At which strain along [001] under uniaxial stress does the density of TaNbMoSi6 (P2) reach 7.162 g/cm³, within 0.007 g/cm³? This is answered here by calculations with PET-MAD-S 1.6 in UPET. For reference, the available settings are -1, 0, +1 and +2 %, and no others.

Starting at +1 %, the calculation gives 7.065 g/cm³. The value so far is too low. Since stretching a crystal usually lowers its density, the next run moves to -1 %, which gives 7.162 g/cm³. The result meets the target within the tolerance, which ends the search after two runs.